Adjusting share of In replaced by Al to reach a target density for In2SbP (Cm)

Which share of In replaced by Al gives In2SbP (Cm) a density of 4.0 g/cm³, within 0.1 g/cm³? Each run is a PET-MAD-S 1.6 calculation in UPET. Only the settings 0, 25, 50, 75 and 100 % are open for runs.

Initial setting 50 % gives 4.5 g/cm³. This is too high, but one point gives no direction. Trying 25 %, which gives 4.9 g/cm³.

On a straight line through the last two runs, the target falls at about 81 %. The run at 75 %, closest to that, gives 4.0 g/cm³. That is near enough to 4.0 g/cm³, so the search ends after three runs.